For BaAl2SnO6 (R32), the pressure is varied until the calculated density equals 6.15 g/cm³ within 0.01 g/cm³. All runs use rigid-ion Morse in LAMMPS. Calculations are available only at the settings 0, 1.5, 3, 4.5 and 6 GPa.

The first run, at 4.5 GPa, gives 6.26 g/cm³. The value so far is too high. Since pressure raises the density, the next run used 1.5 GPa, which gave 6.15 g/cm³. The result falls within the tolerance, which ends the search after two runs.